The target is a work function of 4.400 eV, with a tolerance of 0.020 eV, among 10 films that contain silicon. Each candidate is calculated separately with PBEsol in Quantum ESPRESSO.

For each candidate, the mean nearest-neighbour distance from earlier calculations is as follows.

<table>
<tr><th>candidate</th><th>crystal structure</th><th>film</th><th>mean nearest-neighbour distance (Å)</th></tr>
<tr><td>WMoSi2Ge2(100)</td><td>C2/m</td><td>12.0 Å</td><td>2.5910</td></tr>
<tr><td>RuMoSi(110)</td><td>half-Heusler</td><td>6.1 Å</td><td>2.4155</td></tr>
<tr><td>CoNiSi4(11-20)</td><td>R-3m</td><td>3.8 Å</td><td>2.2781</td></tr>
<tr><td>Co3Si(0001)</td><td>P6_3/mmc</td><td>5.9 Å</td><td>2.4112</td></tr>
<tr><td>TiNbSi3Ge(100)</td><td>C2</td><td>6.3 Å</td><td>2.5597</td></tr>
<tr><td>NiIrSi2(110)</td><td>Pmm2</td><td>6.7 Å</td><td>2.3234</td></tr>
<tr><td>CoNiSiGe(010)</td><td>Pmn2_1</td><td>5.3 Å</td><td>2.3165</td></tr>
<tr><td>Si4C(11-20)</td><td>R3m</td><td>5.2 Å</td><td>2.0804</td></tr>
<tr><td>NiPtSi2(010)</td><td>Pmc2_1</td><td>11.6 Å</td><td>2.3123</td></tr>
<tr><td>ZrSi(010)</td><td>Cmcm</td><td>4.9 Å</td><td>2.6517</td></tr>
</table>

Among films that contain silicon, a larger mean nearest-neighbour distance has mostly gone with a smaller work function in earlier results, so the next candidate is chosen accordingly. I started with Co3Si(0001) and got a work function of 5.011 eV. The result is above the target, so I moved to a crystal with a larger mean nearest-neighbour distance, namely ZrSi(010) at 2.6517 Å. It gives 3.276 eV. Linearly, the last two results point to a mean nearest-neighbour distance near 2.4959 Å. The next candidate is TiNbSi3Ge(100), whose mean nearest-neighbour distance of 2.5597 Å is nearest, and it gives 4.361 eV. To bring the value up, the next candidate has a smaller mean nearest-neighbour distance: RuMoSi(110) (2.4155 Å). The result is 4.390 eV. This is close enough to 4.400 eV, and the search ends here after four runs.